The electronic permittivity of crystals that contain fluorine and a search for a chosen value

My aim was to find a crystal among 15 crystals that contain fluorine with an electronic permittivity of 1.88, allowing a deviation of 0.04. Each candidate was calculated separately with PBE in VASP.

The following table shows the minimum direct gap of the candidates, as known from earlier calculations.

```
candidate           minimum direct gap (eV)
CaPtF6 (R-3)                            2.5
LiF (wurtzite)                          7.6
InHF2 (P4/mmm)                          2.0
CdF2 (fluorite)                         3.4
ZnF2 (P4_2/mnm)                         3.4
SrCdF4 (P4/mmm)                         4.1
K2NiF6 (Fm-3m)                          1.7
Rb2PtF6 (P-3m1)                         2.5
Rb2BrF (P4/mbm)                         3.6
K2SiF6 (Fm-3m)                          7.2
NaAsF4 (R-3m)                           3.9
Li2AgF3 (P6_3/mcm)                      2.0
BeF2 (P3_121)                           8.4
MgF2 (Pa-3)                             6.7
Cs2SiF6 (Fm-3m)                         6.9
```

I chose the next candidate based on earlier results for crystals that contain fluorine, where a larger minimum direct gap usually comes with a lower electronic permittivity.

The first candidate I calculated was Rb2BrF, and its electronic permittivity came out as 2.40. Since the result was above the target, I moved to a larger minimum direct gap and tried MgF2 (6.7 eV), which gave 2.08. The value was too high. I therefore picked LiF, with a larger minimum direct gap of 7.6 eV, and got 1.87. That meets the target of 1.88 within the tolerance, so this is the crystal I wanted, found after three runs.